## Finding, among crystals of space group R3m that contain phosphorus, a crystal that meets a required formation energy

The task is to find one of 9 crystals of space group R3m that contain phosphorus whose formation energy is -0.412 eV/atom, within 0.010 eV/atom. The formation energy is obtained from calculations with PBEsol+D3(BJ) in SIESTA, made for a single candidate at a time. The mean nearest-neighbour distance of each candidate is already known from earlier calculations and is listed in the following table.

```
candidate  mean nearest-neighbour distance (Å)
Al2AsP                                   2.385
Ga4SbAsP2                                2.399
Al5As4P                                  2.423
AlInP2                                   2.401
AlGaPN                                   2.058
Ca3AsPO8                                 1.777
Ga5As2P3                                 2.367
Al5As2P3                                 2.377
In5As2P3                                 2.555
```

Among crystals of space group R3m that contain phosphorus, a larger mean nearest-neighbour distance has mostly gone together with a higher formation energy in earlier results. The search makes use of this tendency.

We begin with In5As2P3, for which the calculation gives -0.143 eV/atom. This is too high, so a crystal with a smaller mean nearest-neighbour distance comes next: Al5As4P, whose mean nearest-neighbour distance is 2.423 Å. It gives -0.406 eV/atom. That agrees with -0.412 eV/atom within the tolerance, so this crystal is the one we were looking for.